# How a crystal with a target density is picked out from crystals of space group Fdd2

The question is which of 11 crystals of space group Fdd2 has a density of 4.2 g/cm³, within 0.2 g/cm³. It is answered by calculating the density of the candidates one by one, with PET-MAD-S 1.6 in UPET 0.3.1. For all candidates, the mean atomic mass is known in advance. It is given in the table below.

| candidate | mean atomic mass (u) |
|---|---|
| ZrSiGe | 63.98 |
| In2TeS | 97.32 |
| NaLiH4N2 | 7.75 |
| TiP2S6 | 33.58 |
| BaSbBr | 113.00 |
| ZrP2S6 | 38.39 |
| LiPb | 107.07 |
| HfSiGe | 93.07 |
| CaSbBr | 80.58 |
| SnSe2 | 92.22 |
| TiSiGe | 49.53 |

For crystals of space group Fdd2, the mean atomic mass and the density have mostly risen together in earlier results: a higher mean atomic mass went with a higher density. The next candidate is chosen on this basis.

To begin with, the density of In2TeS is calculated. It is 5.5 g/cm³. A lower mean atomic mass should bring the value down, so CaSbBr is chosen, with 80.58 u. Its result is 4.2 g/cm³. With this crystal the target is reached, so no further candidates need to be calculated.